Search among crystals of space group Imm2 for a target shear modulus

Which of 13 crystals of space group Imm2 has a shear modulus of 47.7 GPa, within 2.0 GPa? Candidates are calculated one by one, using PET-OMAD-S in UPET. The mean nearest-neighbour distance of each candidate is known from earlier calculations and is listed below.

\begin{tabular}{lr}
\hline
candidate & mean nearest-neighbour distance (Å) \\
\hline
Si7Ge3 & 2.360 \\
Ga3In2P5 & 2.389 \\
Zn5TeSe3S & 2.434 \\
MgAl2In2CdS8 & 2.459 \\
Mg4Cd4TeSe3S4 & 2.519 \\
Al3Ga2Sb4As & 2.604 \\
LiIn2BiSeS & 2.574 \\
Si5Ge7Sn2 & 2.425 \\
Si3Sn7 & 2.760 \\
GaIn4As5 & 2.565 \\
YSc3InN5 & 2.252 \\
Si4GeSn & 2.419 \\
TiTa2NbAl8 & 2.712 \\
\hline
\end{tabular}

Among crystals of space group Imm2, a larger mean nearest-neighbour distance has generally gone with a lower shear modulus in earlier results, and the search is steered accordingly.

1. MgAl2In2CdS8 was calculated first and gives 26.7 GPa.
2. This is below the target, so a crystal with a smaller mean nearest-neighbour distance was chosen next: Si7Ge3, whose mean nearest-neighbour distance is 2.360 Å. It gives 47.3 GPa.

That identifies the crystal sought. The search is complete after two runs.